My aim was a crystal with a work function of 4.834 eV, within 0.040 eV, chosen from 14 single layers. I calculated each candidate's work function in turn with PBE in the unnamed code.

For each candidate, the mean nearest-neighbour distance is known from earlier calculations. Here are the values.

| candidate | mean nearest-neighbour distance (Å) |
|---|---|
| Ta4MoS10 | 2.4583 |
| TiCl3 | 2.4273 |
| TaSnTe4 | 2.8376 |
| TiTa4S10 | 2.4608 |
| NbWS4 | 2.4317 |
| CrS2 | 2.3494 |
| ZrTiTeSe3 | 2.6337 |
| Cr3PtSe8 | 2.5027 |
| CrTe2 | 2.7042 |
| NiPSe2S | 2.2115 |
| In2SnTe4 | 3.0023 |
| TaSnS4 | 2.4994 |
| Cr2InFeBr4O4 | 2.2029 |
| HfTe2 | 2.9006 |

Earlier results offer a useful hint for single layers. Those with a larger mean nearest-neighbour distance mostly have a smaller work function, so I chose with that in mind.

First up is TiCl3, with a work function of 5.174 eV. That is too high, so next comes a crystal with a larger mean nearest-neighbour distance: CrTe2, with 2.7042 Å. It gives 5.132 eV. The result is above the target, so I picked TaSnTe4, whose mean nearest-neighbour distance is larger at 2.8376 Å. It gives 4.951 eV. A straight line through the last two results puts the target at a mean nearest-neighbour distance of about 2.9238 Å. Of the remaining candidates, HfTe2 comes nearest (2.9006 Å), and it gives 4.731 eV. The window I ended up with runs from 2.8376 Å to 2.9006 Å. That is where the mean nearest-neighbour distance of the crystal I wanted ought to fall, given the rule I followed and the numbers from four runs. But none of the candidates I had yet to try has a mean nearest-neighbour distance inside it. The closest was HfTe2, at 4.731 eV.